Find, among 16 crystals of three elements, one with a transverse speed of sound of 2.14 km/s within 0.10 km/s. Each candidate is calculated in turn with r2SCAN+D3(BJ) in the unnamed plane-wave code.

From earlier calculations, the candidates have the following values of mean nearest-neighbour distance.

| candidate | mean nearest-neighbour distance (Å) |
|---|---|
| LiMgBi (half-Heusler) | 2.7883 |
| AsTeS2 (P1) | 2.3051 |
| Cd3TeS2 (I-4m2) | 2.5937 |
| MgCuBi (half-Heusler) | 2.7321 |
| Sc4C3N (Pm-3m) | 2.3073 |
| MgGeN2 (P3m1) | 1.8664 |
| BeSnP2 (I-42d) | 2.2642 |
| Na6CdI8 (Fm-3m) | 3.1097 |
| NaNbO3 (R-3) | 1.9768 |
| MgTiO3 (R-3) | 1.8959 |
| Sc2AlN3 (Immm) | 2.1215 |
| Na3Li5Se4 (P-43m) | 2.6806 |
| Sc2GaN3 (Immm) | 2.1643 |
| In2AsP (R3m) | 2.5744 |
| GaInN2 (R-3m) | 2.1825 |
| SrCa2F6 (I4/mmm) | 2.3801 |

For crystals of three elements, earlier results show that those with a larger mean nearest-neighbour distance mostly have a lower transverse speed of sound, so the choice follows mean nearest-neighbour distance.

Calculating MgTiO3 first yields a transverse speed of sound of 4.97 km/s.

To bring the value down, we choose a larger mean nearest-neighbour distance. In2AsP has 2.5744 Å and gives 2.46 km/s.

By a straight line through the last two points, the target needs a mean nearest-neighbour distance near 2.6609 Å. Na3Li5Se4, with 2.6806 Å, is closest among the rest and yields 2.36 km/s.

A straight line through the last two results puts the target at a mean nearest-neighbour distance of about 2.9142 Å. Of the crystals left, LiMgBi comes nearest (2.7883 Å), and it gives 1.81 km/s.

Linear estimate from the last two results: a mean nearest-neighbour distance of about 2.7237 Å. The closest remaining candidate is MgCuBi, at 2.7321 Å. It gives 2.15 km/s.

The search ends here: this crystal is the one sought, after five runs.